The biaxial strain in the (111) plane giving a strain normal to the plane of 0.54 % ± 0.10 % for AlSb (zinc blende) is sought. Runs are made with r2SCAN in VASP. Calculations can be carried out at -2, -1, +1 and +2 % and at no other settings.

Starting at +2 %, a value of -0.99 % is found. The value so far is too low. Since a crystal that is stretched in a plane usually gets thinner across it, the next setting was taken on the side this indicates: -1 %, which gave 0.52 %. At -1 %, 0.52 % lies within the tolerance. The search ends after two runs.